Tuning the maximum zone-centre vibration frequency of BP (zinc blende) by share of P replaced by N

The aim is to find the share of P replaced by N at which the maximum zone-centre vibration frequency of BP (zinc blende) reaches 794 cm⁻¹, within 10 cm⁻¹. This is determined with PET-OMAD-S calculations in UPET 0.3.1. Runs are available at 0, 33.3, 66.7 and 100 % and at no intermediate or further settings.

The first calculation is done at 66.7 % and gives 1006 cm⁻¹.

Too high a value was obtained. With only one run the direction is unknown, so a second one is done at 100 %. It gives 1042 cm⁻¹.

Going the other way, to 0 %, gives 794 cm⁻¹, because the previous step moved away from the target.

The result is within the tolerance, which ends the search. In total, three runs were needed.